We search 10 crystals that contain tungsten for a density of states near the Fermi level of 0.544 states/eV per atom, allowing a deviation of 0.010 states/eV per atom. The calculations, one candidate at a time, use LDA in FLEUR MaX-R8.1. All calculations start from structures that were relaxed with PBEsol in a previous step. The following table shows the known mean atomic mass of all candidates.

| candidate | mean atomic mass (u) |
|---|---|
| WMoN2 (P6_3/mmc) | 77.0 |
| WMo6 (Fmmm) | 108.5 |
| WMo (P4/nmm) | 139.9 |
| WAs2 (I4/mmm) | 111.2 |
| TiAlPtW (P4mm) | 113.4 |
| NbW4C5 (P-6m2) | 88.8 |
| BaSrW2O6 (Fm-3m) | 68.9 |
| WP (WC type) | 107.4 |
| Nb2V2WC5 (R-3m) | 53.2 |
| W2Mo3 (Fmmm) | 131.1 |

Since earlier results for crystals that contain tungsten show that those with a higher mean atomic mass mostly have a higher density of states near the Fermi level, we let the mean atomic mass guide our choice. The first candidate is NbW4C5, and the calculation gives 0.262 states/eV per atom. That falls short of the target, so we move to WMo, which has a higher mean atomic mass of 139.9 u. The calculation gives 0.542 states/eV per atom. This crystal is therefore the one we were looking for, and the search ends here.